Locating a desired formation energy among crystals of space group Pm that contain oxygen

We sought, among 12 crystals of space group Pm that contain oxygen, one with a formation energy of -3.96 eV/atom, within 0.09 eV/atom. The formation energy was calculated for one candidate at a time, using LDA in VASP 6.6.1.

Earlier calculations provide the mean nearest-neighbour distance for every candidate, as given below.

| candidate | mean nearest-neighbour distance (Å) |
|---|---|
| LaLu2YO6 | 2.19 |
| Na2TeH2O | 1.64 |
| Ta2VPO10 | 1.75 |
| BaCaHf2O6 | 2.14 |
| MgZn2CuO4 | 1.93 |
| BaCaTi2O6 | 2.02 |
| BaCaZr2O6 | 2.14 |
| TaVO5 | 1.81 |
| BaZr2PbO6 | 2.15 |
| MgZn2CdO4 | 1.97 |
| HfTiNbWO8 | 1.97 |
| La2LuYO6 | 2.23 |

Earlier results for crystals of space group Pm that contain oxygen show that those with a larger mean nearest-neighbour distance mostly have a lower formation energy, and this trend guided the choice of candidates.

The first candidate, MgZn2CdO4, gives a formation energy of -1.89 eV/atom.

Next, La2LuYO6 was chosen for its larger mean nearest-neighbour distance of 2.23 Å, since the previous value was too high. It yields -3.90 eV/atom.

With this result within the tolerance, the crystal meets the target of -3.96 eV/atom, and no further candidates were examined.